For ScZnInO4 (R3m), I want to know at which strain along [11-20] under uniaxial stress the volume per atom equals 12.548 Å³ to within 0.004 Å³. I run VASP with PBEsol at a series of settings to find out. My runs are restricted to -2.4, -1.6, -0.8 and 0 %.

I started at 0 %, which gives 12.602 Å³. The value so far was too high. Since stretching a crystal usually gives it more volume, I moved to -0.8 %, on the side this points to, and obtained 12.576 Å³. On a linear estimate through the last two runs, the target lies at about -1.66 %. I used -1.6 %, the nearest available, and obtained 12.548 Å³. Since this is within the tolerance, no further runs were needed.